Searching among crystals that contain manganese for a set value of net spin moment per atom

This search covers 8 crystals that contain manganese. The target is a net spin moment per atom of 1.1 μB, within 0.1 μB. PBE calculations in SIESTA are run for one candidate at a time. Earlier calculations provide one density of states near the Fermi level per candidate. The table lists these values.

```
candidate   structure  DOS within 0.2 eV of the Fermi level (states/eV per atom)
MnZn2CdO4          Pm                                                       0.11
MnNi4Ag3       I4/mmm                                                       1.02
Nb2MnFe        P4/mmm                                                       0.78
LaMnCo           Imma                                                       0.92
Mn6Cd2CN       P4/mmm                                                       0.59
MnCoNi3Pd3      P-4m2                                                       1.08
MnFeCo3Ni3      P-4m2                                                       1.05
Mn3Fe5Pt2        R-3m                                                       1.40
```

Among crystals that contain manganese, a higher density of states near the Fermi level mostly goes with a larger net spin moment per atom. The search uses this rule to choose the next candidate.

We start with MnFeCo3Ni3. The calculation gives 1.5 μB.

The target is lower than this result. A candidate with a lower density of states near the Fermi level is therefore chosen. Nb2MnFe, at 0.78 states/eV per atom, gives 0.2 μB.

The target is estimated at a density of states near the Fermi level of about 0.97 states/eV per atom by a straight line through the last two points, and LaMnCo, with 0.92 states/eV per atom, is the closest remaining choice. It gives 1.1 μB.

LaMnCo gives 1.1 μB, which meets the target. Three runs were made in all.